## The density of crystals that contain sulfur and the selection of a candidate

Calculations with SevenNet-0 in SevenNet 0.13.0 are used, one candidate at a time, to find which of 12 crystals that contain sulfur has a density of 3.42 g/cm³ to within 0.10 g/cm³.

For all candidates, the known mean atomic mass is given in the following table.

```
candidate      structure  mean atomic mass (u)
ZnCd2SeS2           P3m1                 72.22
Y2SO2              P-3m1                 48.37
Sr2SO             P4/mmm                 55.82
CdPbS2            I4/mcm                 95.93
Pb4Se3S             R-3m                137.22
MgZn3S4              R3m                 43.59
Cd6TeSeS4           P3m1                 84.11
Mg2GaCuS4          I-42m                 38.76
Zr2Sn2Te3SeS4         Pm                 84.16
LiNbS2              P3m1                 40.99
Zn4Se3S               Pm                 66.31
Y4PS3              Pm-3m                 60.35
```

Among crystals that contain sulfur, a higher mean atomic mass has mostly gone with a higher density in earlier results, and the choice of candidates follows this. Starting with Mg2GaCuS4, the calculation gives 3.06 g/cm³. With the value too low, MgZn3S4 follows, having a higher mean atomic mass of 43.59 u. It gives 3.46 g/cm³. Here the tolerance is met, and this crystal is the one that was looked for.